## The biaxial strain in the (0001) plane required for a target mean nearest-neighbour distance in Gd2O3 (P-3m1)

The aim was to find the biaxial strain in the (0001) plane for which the mean nearest-neighbour distance of Gd2O3 (P-3m1) equals 2.2890 Å within 0.0010 Å. All runs used PBEsol in VASP. Calculations are available only at the following settings: -1, -0.5, 0, +0.5 and +1 %.

The first setting, 0 %, gives a value of 2.2992 Å. Because stretching a crystal usually moves its atoms apart, a value that is too high indicates on which side the target lies. The next run was therefore made at -1 % and yielded 2.2851 Å. Drawing a straight line through the two most recent runs gives an estimate of about -0.72 %. The nearest setting available is -0.5 %, which yields 2.2920 Å. Although the target of 2.2890 Å is bracketed by the results at the adjacent settings -1 % and -0.5 %, neither result lies within the tolerance. Of the two, -0.5 % comes closest, giving 2.2920 Å. Interpolating linearly between them places the target near -0.72 %.